Picking a crystal with a set maximum zone-centre phonon frequency without LO shift from crystals that contain vanadium

Calculations with PET-MAD-S 1.6, run in UPET, are made one candidate at a time to find which of 10 crystals that contain vanadium reaches a maximum zone-centre phonon frequency without LO shift of 467.8 cm⁻¹, within 20.0 cm⁻¹. The table lists the mean nearest-neighbour distance of each candidate, taken from earlier calculations.

```
candidate  structure  mean nearest-neighbour distance (Å)
VWSi4           C2/m                                 2.54
TaVSe5          I4mm                                 2.37
Ti2Ta2VC5       R-3m                                 2.17
Nb7V          I4/mmm                                 2.83
TiVZn6        P4/mmm                                 2.68
V3W2MoSi3       I4mm                                 2.61
K6NbVSe8          R3                                 2.70
Ta3VS10           Cm                                 2.28
Ta2NbV2C5         Cm                                 2.13
V4Au5         I4/mmm                                 2.64
```

Earlier results indicate that, for crystals that contain vanadium, the maximum zone-centre phonon frequency without LO shift is mostly lower where the mean nearest-neighbour distance is larger. The choice of candidates follows this pattern.

The first candidate is TiVZn6, and its maximum zone-centre phonon frequency without LO shift comes out as 277.1 cm⁻¹. To bring the value up, the search moves to a smaller mean nearest-neighbour distance. With 2.37 Å, TaVSe5 is chosen, and it gives 284.3 cm⁻¹. Since the value is too low, we turn to Ta2NbV2C5, with a smaller mean nearest-neighbour distance of 2.13 Å. The result is 708.9 cm⁻¹. Next comes Ta3VS10, whose mean nearest-neighbour distance of 2.28 Å is closest to the linear estimate of 2.27 Å. Its result is 473.4 cm⁻¹. With this result, the search has found its crystal after four runs.